Our goal: tune the biaxial strain in the (001) plane until the volume per atom of CrW3O12 (Cm) comes to 13.938 Å³, to within 0.020 Å³. Each run is an r2SCAN calculation done in VASP 6.6.1. The settings we can run are 0, +1, +2 and +3 %, and those are the only ones available to us.

The first run is at 0 %, and it gives 13.722 Å³.
Here the physics tells us where to go: stretching a crystal usually gives it more volume. Our value is too low, so we step to +2 % and get 13.934 Å³.
That is within the tolerance of the target, so the search ends here.